Crystals of space group Pmmm: selection of a candidate by bulk modulus

Calculations with MACE-MPA-0, performed in MACE for one candidate at a time, are used to find which of 9 crystals of space group Pmmm has a bulk modulus of 259.54 GPa to within 3.00 GPa. Earlier calculations provide the mean nearest-neighbour distance for every candidate, as given in the following table.

| candidate | mean nearest-neighbour distance (Å) |
|---|---|
| Hf3VN4 | 2.21 |
| MnFeNiPd | 2.63 |
| Fe2CoNi | 2.52 |
| CoNi2Pt | 2.51 |
| TiNbAl2Co2Pt2 | 2.62 |
| Ge2Pb2Te3Se | 3.08 |
| Cd2Co3Ni3C2 | 2.07 |
| ZrHf3AsC3 | 2.35 |
| ZrTaSi2 | 2.66 |

Among crystals of space group Pmmm, a larger mean nearest-neighbour distance has in earlier results mostly gone with a lower bulk modulus, and the selection is guided accordingly.

The search begins with TiNbAl2Co2Pt2, which gives 190.34 GPa. This is too low, so a crystal with a smaller mean nearest-neighbour distance is taken next. The choice is Hf3VN4, with a mean nearest-neighbour distance of 2.21 Å, and it gives 258.16 GPa. This crystal therefore meets the target of 259.54 GPa, and the search concludes after two runs.